Calculations with PBE in GPAW 26.7.0 were used to locate the pressure at which the lattice parameter c of ZnHgTeS (R3m) came to 20.43 Å, within 0.04 Å. Only the settings 0, 2, 4, 6 and 8 GPa were available for the calculations.

The starting point was 0 GPa, with a result of 20.91 Å. The result was too high, so the next setting was taken on the side indicated by the relation that pressure usually shortens the lattice parameters. 2 GPa was then calculated, giving 20.66 Å. A linear estimate based on the last two runs gave about 3.8 GPa, and the next calculation was made at the nearest setting, 4 GPa. It gave 20.45 Å. This value fell within the tolerance, so the search was concluded after three runs.

The runs described above were made in the order shown below.

```
pressure (GPa)  c (Å)
0               20.91
2               20.66
4               20.45
```